Here the pressure is varied until the calculated volume per atom of Co2Ge (P6_3/mmc) lies within 0.1 Å³ of 10.7 Å³. All runs use r2SCAN in VASP 6.6.1. Runs are possible only at the following settings: 0, 5, 10 and 20 GPa.

A first calculation at 0 GPa yields 11.2 Å³. The value obtained so far is too high. Because pressure lowers the volume per atom, the search moves to 5 GPa, which gives 10.9 Å³.

A straight line through the last two runs reaches the target at about 8.3 GPa. The nearest available setting is 10 GPa, which gives 10.7 Å³. The value is close enough to the target, and the workflow ends the search at this point.